The work function is to be calculated with PBE in Quantum ESPRESSO 7.5, one crystal at a time, until one of 13 films with (100) faces that contain arsenic is found with a value of 3.882 eV, within 0.050 eV. The mean nearest-neighbour distance of each candidate is known from earlier calculations and is listed in the table below.

| candidate | crystal structure | film | mean nearest-neighbour distance (Å) |
|---|---|---|---|
| LaRh2As2(100) | P4/nmm | 6.5 Å | 2.5892 |
| AlGa2As2N(100) | I-4m2 | 5.7 Å | 2.2139 |
| NbAs2(100) | C2/m | 16.4 Å | 2.6360 |
| CaNi2As2(100) | I4/mmm | 6.2 Å | 2.4535 |
| RbRuMoAs2(100) | I-4m2 | 7.8 Å | 2.7144 |
| Ga3In2As3N2(100) | Imm2 | 5.8 Å | 2.2792 |
| BaAgRhAs2(100) | I-4m2 | 8.9 Å | 2.6546 |
| BaCuRuAs2(100) | I-4m2 | 8.3 Å | 2.5727 |
| Pd2PbAs2(100) | P4/nmm | 4.4 Å | 2.5847 |
| MnCoAs2(100) | Pmn2_1 | 6.9 Å | 2.3346 |
| BaYAs(100) | I4/mmm | 4.5 Å | 3.0276 |
| LiFeAs(100) | P4/nmm | 5.7 Å | 2.4213 |
| TaAsP(100) | C2/m | 12.1 Å | 2.5666 |

Earlier results for films with (100) faces that contain arsenic show that those with a larger mean nearest-neighbour distance mostly have a smaller work function. This guides the choice of the next candidate.

1. We start with LiFeAs(100). Its work function comes out as 4.018 eV.
2. The value is too high. We move to a larger mean nearest-neighbour distance and take CaNi2As2(100) (2.4535 Å), which gives 4.018 eV.
3. Because the last result exceeds the target, TaAsP(100) is taken next for its larger mean nearest-neighbour distance of 2.5666 Å. Its result is 4.647 eV.
4. TaAsP(100) takes the value further from the target, not closer, which shows that the mean nearest-neighbour distance is only part of the picture. The search carries on. Since the value is too high, the next crystal should have a larger mean nearest-neighbour distance. The choice is RbRuMoAs2(100), at 2.7144 Å, and it yields 3.777 eV.
5. Assuming a linear relation through the last two results, the target corresponds to a mean nearest-neighbour distance of about 2.6966 Å. The remaining candidate closest to this is BaAgRhAs2(100), with a mean nearest-neighbour distance of 2.6546 Å, and it yields 3.859 eV.

The result matches the target of 3.882 eV within the tolerance, and this crystal is the one sought. The search ends after five runs.